The search covers 8 films that contain lithium, of which one with an ionisation energy of 6.05 eV, to within 0.08 eV, is required. Each candidate is calculated individually with PBE in VASP 6.6.1. The candidates, together with their band gaps from earlier calculations, are listed below.

```
candidate	crystal structure	film	band gap (eV)
NaLiCl2O8(010)	Amm2	6.8 Å	5.41
KLi2PS4(100)	I-42m	6.5 Å	2.74
Li5Zn7In2P7(110)	–	14 Å, In at the surface	0.83
LiGaTe2(110)	I-42d	4.5 Å	2.12
Na3LiI4(10-10)	R-3m	5.2 Å	3.05
LiI(110)	rock salt	8.5 Å	3.80
Li2CO3(001)	C2/c	8.7 Å	5.01
Li3As(110)	Fm-3m	15.2 Å	1.13
```

Previous results for films that contain lithium indicate that the ionisation energy is mostly higher where the band gap is larger. This relation informs the selection.

1. For Na3LiI4(10-10), the first candidate, the calculation yields 5.67 eV.
2. Being too low, this value points to a crystal with a larger band gap. LiI(110), with 3.80 eV, is calculated next and gives 6.00 eV.

This crystal thus satisfies the criterion, and the search ends here.